Finding the share of Ta replaced by V that gives TaB2 (P6/mmm) a wanted volume per atom

At what share of Ta replaced by V does TaB2 (P6/mmm) have a volume per atom of 8.7 Å³, to within 0.1 Å³? I find out with calculations in Quantum ESPRESSO, using PBEsol. For this question I am restricted to runs at 0, 33.3, 66.7 and 100 %.

I start at 0 % and obtain 9.0 Å³. The first run used a setting at one end of the available range, and its result was too high. Only the settings on one side of it are left, so I run 33.3 % next. It gives 8.7 Å³. With this value inside the tolerance, the search is complete after two runs.